The aim here is to find, among 11 iodine-doped crystals that contain sulfur, one with a substitution energy of 2.197 eV to within 0.070 eV. Each candidate gets its own MACE-MPA-0+D3(BJ) calculation in MACE, one after the other.

Here is the distance to the site's neighbours of every candidate, as found in earlier calculations.

```
candidate   crystal structure                            defect  mean distance to neighbours (Å)
MoS2                      R3m         I-doped, cell of 48 atoms                           2.7180
WTeS                    P-6m2         I-doped, cell of 24 atoms                           2.7443
CuBS2                   I-42d         I-doped, cell of 32 atoms                           2.3956
Bi2Te2S                  R-3m         I-doped, cell of 35 atoms                           3.2229
CuBiSCl2                 Cmcm         I-doped, cell of 30 atoms                           2.6879
Ga4SeS3                  P3m1         I-doped, cell of 32 atoms                           2.7208
W3MoSe5S3                P3m1         I-doped, cell of 36 atoms                           2.7330
Ga2SeS                    R3m         I-doped, cell of 28 atoms                           2.7370
ZnHg3Se2S2               Pmm2         I-doped, cell of 32 atoms                           3.0156
GaInSeS                   R3m         I-doped, cell of 28 atoms                           2.8046
In6TeSe3S2                  –  I-doped, sheet, cell of 36 atoms                           3.0018
```

We lean on earlier results for iodine-doped crystals that contain sulfur, in which a larger distance to the site's neighbours mostly goes together with a lower substitution energy. The first candidate is I-doped MoS2, and it gives 1.507 eV. Too low. Going to a smaller distance to the site's neighbours, we tried I-doped CuBS2 (2.3956 Å) and got 2.209 eV. This crystal meets the target of 2.197 eV, which completes the search.